### Matching a wanted Young's modulus among crystals of space group C2/m that contain chlorine

Goal: find which of 10 crystals of space group C2/m that contain chlorine has a Young's modulus of 35 GPa, within 1 GPa. Candidates are calculated one at a time with rVV10 in the unnamed code.

Earlier calculations have already provided the mean nearest-neighbour distance of every candidate:

| candidate | mean nearest-neighbour distance (Å) |
|---|---|
| CdNiCl4 | 2.480 |
| VCl2 | 2.484 |
| Hg3Sb2S2Cl8 | 2.559 |
| MnCoBr2Cl2 | 2.544 |
| Hg3Bi2S2Cl8 | 2.633 |
| CoCl2 | 2.451 |
| MnNiBr2Cl2 | 2.517 |
| MnZnCl4 | 2.513 |
| MgMnBr2Cl2 | 2.599 |
| MnZnBr2Cl2 | 2.560 |

In earlier results for crystals of space group C2/m that contain chlorine, the Young's modulus is mostly lower where the mean nearest-neighbour distance is larger. This is used to pick candidates. We start with MnZnBr2Cl2. Its Young's modulus comes out as 28 GPa. Below target. The next candidate, CoCl2, has a smaller mean nearest-neighbour distance of 2.451 Å and gives 35 GPa. This crystal is therefore the one looked for. Search complete after two runs.